**The mean nearest-neighbour distance of Si2Ge4SnPb (I-4) as we varied the biaxial strain in the (001) plane**

The question was at which biaxial strain in the (001) plane the mean nearest-neighbour distance of Si2Ge4SnPb (I-4) would reach 2.504 Å, within 0.001 Å, and we answered it with GFN1-xTB calculations in tblite 0.8.0. Only the settings -2, -1, 0, +1 and +2 % are admissible for the calculations.

We opened with a run at 0 %. It returned 2.509 Å.
Since stretching a crystal usually moves its atoms apart, and our value was too high, we went to -1 % next. It came out at 2.502 Å.
We had bracketed 2.504 Å between the neighbouring settings -1 % and 0 %, but both results missed it by more than the tolerance. -1 % was the closer, with 2.502 Å. If we drew a straight line between the two, it met the target at around -0.7 %.